Goal: a minimum direct gap of 5.096 eV for Si2GeN4 (Pm), within 0.007 eV, by adjusting the biaxial strain in the (100) plane. Calculations: HSE06@PBE, GPAW. I used structures that had already been relaxed with PBE. I have -2.4, -1.6, -0.8 and 0 % to choose from when setting up runs, and nothing in between.

The first run, at 0 %, gives 4.948 eV. The next run uses −0.8 % and gives 5.022 eV. I chose it because the first run, made at the extreme setting, gave a result that was too low, so only settings on one side were left. The linear estimate from the last two points is about −1.60 %. I ran the closest available setting, −1.6 %, and got 5.073 eV. Not far enough yet, so the next run is further along at −2.4 %, which gives 5.098 eV. That is close enough to 5.096 eV, so I ended the search here.